Our target is a volume per atom of 32.311 Å³ for InSnTe2 (P4/mmm), within 0.050 Å³. We vary the biaxial strain in the (001) plane and calculate each setting with MACE-MPA-0 in MACE 0.3.16. The answer has to come from a fixed set of settings, because runs are possible only at -1, -0.5, 0, +0.5 and +1 %.

A first calculation at 0 % gives 32.055 Å³. The value so far is too low. Since stretching a crystal usually gives it more volume, we move to +0.5 %, which gives 32.301 Å³. The result matches 32.311 Å³ within the tolerance, which ends the search.